For RbZr2InO6 (I-42m), the task is to tune the pressure until the band gap is 3.271 eV, within 0.010 eV. Each setting is calculated with HSE06@PBE in GPAW. Before these calculations, the structures had already been relaxed with PBE. The setup allows runs at 0, 2, 4 and 6 GPa only, and nothing in between.

A first run at 0 GPa yields 3.129 eV. The first run already used the setting at the end of the range, and its value came out too low. Only settings on one side remain, so the next run used 2 GPa, which gave 3.198 eV. From a linear estimate through the last two points, the target lies near 4.1 GPa. We ran the closest available setting, 4 GPa, and obtained 3.264 eV. This result is inside the tolerance, so the search is complete.

For reference, all of these runs are collected in the following table in the order they were carried out.

```
pressure (GPa),band gap (eV)
0,3.129
2,3.198
4,3.264
```